We look for the biaxial strain in the (10-10) plane that gives Al2Ga6TeSe7 (P3m1) an in-plane stress of 0.5 GPa, within 0.1 GPa. Each run is a SevenNet-l3i5+D3(BJ) calculation in SevenNet 0.13.0. You can run the calculation at -1, -0.5, +0.5 and +1 %, but at no other setting.

First we calculate at +0.5 %. This gives 0.2 GPa. With +1 % we get 0.5 GPa. We chose this setting because the last value was too low and more stretching needs more tensile stress. This lies within the tolerance. The search took two runs.